The search varies the pressure until the lattice parameter b of SiGe2Sn (Pmm2) matches 4.1318 Å within 0.0050 Å, using PBE in VASP. Runs are possible at 0, 1, 2, 3 and 4 GPa only.

The initial setting is 0 GPa, and the result is 4.2044 Å. The value so far is too high. Since pressure usually shortens the lattice parameters, the search moves to 2 GPa, which gives 4.1495 Å. By a linear estimate from the last two runs, the target lies at about 2.6 GPa. At the nearest setting, 3 GPa, the result is 4.1306 Å. This result is close enough to 4.1318 Å, and the search ends after three runs.